# Finding the thickness of a film with (110) faces that gives CdSe (zinc blende) the wanted minimum direct gap

I need the thickness of a film with (110) faces at which CdSe (zinc blende) has a minimum direct gap of 1.25 eV, with a tolerance of 0.02 eV. To find it I ran PBE+D3(BJ) calculations in Quantum ESPRESSO at several settings. Before these calculations, all structures had been relaxed with PBEsol. For this check, calculations are possible at 6.4, 8.6, 10.7 and 12.9 Å only, and I cannot add intermediate settings.

Starting point: 12.9 Å, with a result of 1.18 eV.

I began at one end of the available settings. The value was too low, so the only settings left to try were on one side, and I continued with 10.7 Å. It gave 1.26 eV.

The result is within tolerance of the target, so no further runs are needed. Total: two runs.